### Tuning the mean nearest-neighbour distance of K4AgAuSbAs (Cm) by biaxial strain in the (001) plane

Target: a mean nearest-neighbour distance of 2.9816 Å for K4AgAuSbAs (Cm), within 0.0020 Å. The setting varied is biaxial strain in the (001) plane, and the mean nearest-neighbour distance is calculated with PET-OMAD-S using UPET. Runs are available only at -0.75, 0, +0.75 and +1.5 %.

At +1.5 %, the starting point, the result is 3.0069 Å. Current result: too high. It is known that stretching a crystal usually moves its atoms apart. That points to 0 %, which gives 2.9814 Å. That is within tolerance of the target, so the search stops here.